The search described below seeks the biaxial strain in the (100) plane at which NbMo (Cmmm) has a maximum zone-centre phonon frequency without LO shift of 218.6 cm⁻¹, within 2.0 cm⁻¹, with every run done with PET-OMat-S in UPET. Runs are available at -1.5, 0, +1.5 and +3 % and at no other settings, which means the setting in question can only be one of these.

Starting at 0 %, the calculation gives 232.7 cm⁻¹. As the result is too high and the direction of change is not yet known, the next run is placed at +3 %, which yields 207.6 cm⁻¹.

A straight line through the last two runs reaches the target at about +1.7 %, so the nearest available setting, +1.5 %, is taken next and gives 219.8 cm⁻¹. The run at +1.5 %, with 219.8 cm⁻¹, meets the target of 218.6 cm⁻¹, and the search ends after three runs.